The task is to find the shear strain between [110] and [001] that brings the band gap of Ga2AsP (P-4m2) to 1.489 eV. A deviation of up to 0.004 eV is accepted. We use G0W0@PBEsol in VASP. The geometries come from an earlier relaxation with PBE. The calculations can be done at 0, +0.75, +1.5 and +2.25 % only.

We start at 0 %. The result is 1.501 eV. The search started from an extreme setting. That run gave a value that was too high. All remaining settings therefore lie on one side. The next choice was +0.75 %, which gave 1.486 eV. The result lies within the tolerance. No further runs are needed. Interpolation between the runs puts an exact value of 1.489 eV near +0.600 %.